### Screening crystals that contain indium by minimum direct gap

This search goes through 11 crystals that contain indium looking for a minimum direct gap of 1.763 eV within 0.050 eV. The minimum direct gap of each candidate comes from a separate WC calculation in GPAW. The geometries going into these calculations come from a prior relaxation with HSE06. To guide the choice, here is the known mean atomic mass of each candidate.

```
candidate  structure  mean atomic mass (u)
AlInP2          P3m1                  50.9
InAlSb2         P3m1                  96.3
In2S3           R-3c                  65.2
In2Ge2O7        C2/m                  44.3
InAlN2          P3m1                  42.5
VInO4         I4_1/a                  38.3
AlInP2         I-42d                  50.9
InAgO2      P6_3/mmc                  63.7
In2O3           R-3c                  55.5
GaInP2          P3m1                  61.6
AlInAs2         P3m1                  72.9
```

For crystals that contain indium, earlier calculations suggest that as mean atomic mass rises, minimum direct gap tends to fall. The choice of the next candidate follows this trend. We start with AlInAs2, which gives 0.480 eV. That is too low, so we move to a crystal with a lower mean atomic mass: VInO4, at 38.3 u. It gives 1.756 eV. So VInO4 is the crystal we were looking for, with a value of 1.756 eV, found in two runs.